Which of 11 crystals that contain molybdenum has a maximum zone-centre phonon frequency without LO shift of 524.1 cm⁻¹, within 30.0 cm⁻¹? This is found by calculations with SevenNet-0 in SevenNet, one candidate at a time.

Values of volume per atom from earlier calculations are available for all candidates. They are shown here.

```
candidate   structure  volume per atom (Å³)
AlRu2Mo        P4/mmm                 14.28
MoTeO6         P4/mmm                 14.07
TaNb3W4Mo4         Cm                 16.74
Ti2MoGe2       P4/mbm                 15.88
NbMo        CsCl type                 17.02
TaMoN2          P-3m1                 10.56
TaMo3CN3         P3m1                 12.44
CaMoSnO6         P312                 13.80
NbRh6Mo         P-6m2                 14.72
VMo2N        P6_3/mmc                 12.47
WMoO6          P4/mmm                 14.34
```

Earlier results are available for crystals that contain molybdenum. They show that those with a larger volume per atom mostly have a lower maximum zone-centre phonon frequency without LO shift, and the candidates are chosen accordingly.

The search begins with TaNb3W4Mo4. It gives 201.4 cm⁻¹. Too low a value is found. Next comes NbRh6Mo, whose volume per atom is smaller, at 14.72 Å³. The result is 188.6 cm⁻¹. For NbRh6Mo, the value moved the wrong way. The volume per atom is therefore not the only factor. The search goes on. Since the value was too low, I went for VMo2N, with a smaller volume per atom of 12.47 Å³. It came out at 515.4 cm⁻¹. The crystal sought has therefore been found.